Among 15 crystals that contain oxygen, which one reaches a shear modulus of 151.4 GPa within 4.0 GPa? PET-MAD-S 1.6 calculations in UPET test one candidate at a time.

Each candidate's volume per atom, as found in earlier calculations, appears in the table below.

```
candidate,structure,volume per atom (Å³)
TiCu2WO6,R-3,10.4
Ba2TaBiO6,Fm-3m,15.9
Ba3PtO4,I4/mmm,18.1
ZnSiO3,R3c,8.4
AgBO2,I-42d,9.2
NaScW2O8,I-4,11.7
LaO,rock salt,17.1
Sr2ZrHfO6,P4/mmm,14.1
MgSiO3,R-3c,10.5
NaLiV2O4,P-3m1,8.8
GaInO3,R3,11.5
NaCo2AgO4,C2/m,9.9
BaHfMoO6,F-43m,14.3
HfWO5,Pc,13.6
WSiGe2O8,Cmm2,9.5
```

The search is guided by a trend seen in earlier results for crystals that contain oxygen: where the volume per atom is larger, the shear modulus is mostly lower. First comes GaInO3. Its shear modulus is 76.1 GPa. The result is too low. A crystal with a smaller volume per atom follows, NaLiV2O4 at 8.8 Å³, and gives 116.8 GPa. This is too low, so the next candidate has a smaller volume per atom: ZnSiO3, at 8.4 Å³. It gives 152.2 GPa. The result lies within the tolerance, so this crystal is the one sought. The search took three runs.